This entry seeks the biaxial strain in the (100) plane at which GeS (Pnma) has a minimum direct gap of 0.97 eV. A deviation of 0.04 eV is accepted. The runs use rev-vdW-DF2 in VASP. Each run must use one of the settings -2.4, -1.2, 0, +1.2 and +2.4 %.

The first run, at -2.4 %, gives 0.74 eV.

The opening run used the extreme setting at one end. Its value lay below the target. The remaining candidates all lie on one side of it. Of these, 0 % comes next. It yields 1.17 eV.

A straight line through the last two runs reaches the target at about -1.1 %. The nearest available setting is -1.2 %. It gives 0.96 eV.

The result matches the target of 0.97 eV within the tolerance. The search stops after three runs.